Net spin moment per atom across crystals of space group P4/mmm

Using r2SCAN in the unnamed code, candidates from 15 crystals of space group P4/mmm are calculated one after the other until one has a net spin moment per atom within 0.04 μB of 1.01 μB. Relaxation of the structures was done separately, with PBE, ahead of these runs.

From earlier runs, the density of states near the Fermi level of each candidate is as follows.

```
candidate	DOS within 0.2 eV of the Fermi level (states/eV per atom)
FeNi6Pt	1.00
Ba2VSbO6	0.25
ErGa5Co	0.86
Ba2MnHgS4	0.21
CoPt	0.78
MnFe7N2	0.54
KLaCr2O6	0.39
Ba2VBiO6	0.17
Co2NiRu3	1.09
KGdRu2S6	0.74
CsLiCuF4	0.10
Al2CoNi	0.35
NiMo	0.95
FeHgPt2	0.54
MnAl2Ag	0.36
```

Earlier results for crystals of space group P4/mmm show that those with a higher density of states near the Fermi level mostly have a larger net spin moment per atom. This guides the choice among the candidates.

The search starts with Ba2VBiO6, whose net spin moment per atom comes out at 0.08 μB.

The result lies below the target, so the search moves to a higher density of states near the Fermi level. KGdRu2S6, at 0.74 states/eV per atom, gives 0.82 μB.

A linear estimate from the last two results places the target near a density of states near the Fermi level of 0.89 states/eV per atom. The closest remaining candidate is ErGa5Co (0.86 states/eV per atom), which gives 0.36 μB.

Moving on, since the result for ErGa5Co went away from the target and does not fit the tendency. The density of states near the Fermi level does not settle everything. With the value too low, Co2NiRu3 comes next for its higher density of states near the Fermi level of 1.09 states/eV per atom, and it gives 1.21 μB.

The two most recent results, joined by a straight line, point to a density of states near the Fermi level of roughly 1.04 states/eV per atom. FeNi6Pt, with 1.00 states/eV per atom, is the nearest remaining candidate, and its calculation gave 0.99 μB.

That matches the target within tolerance, and the search ends with this crystal.